**Which pressure brings TiC (rock salt) to the target lattice parameter a?**

We want the pressure that brings the lattice parameter a of TiC (rock salt) to 4.2740 Å, allowing 0.0030 Å either way. Calculations with PBEsol in Quantum ESPRESSO 7.5 settle this. Calculations are only available at the following settings: 0, 4, 8 and 12 GPa.

We start at 12 GPa, which gives 4.2343 Å. With the value too low at this point, the physics helps: pressure usually shortens the lattice parameters. Following that, the next setting is 4 GPa, which gave 4.2719 Å. That is within the tolerance, so the search stops here.